## On the biaxial strain in the (111) plane required for a given density of CdTe (rock salt)

At what biaxial strain in the (111) plane does the density of CdTe (rock salt) reach 7.02 g/cm³, to within 0.01 g/cm³? This question is addressed here by calculations with r2SCAN in VASP. The set of settings at which calculations were possible is limited to -1.5, -0.75, 0, +0.75 and +1.5 %.

A first run is made at 0 %, giving 7.08 g/cm³.
The value obtained so far is too high. Since stretching a crystal usually lowers its density, the next run uses +0.75 %, which gives 7.03 g/cm³.
With this result inside the tolerance, the search is complete after two runs.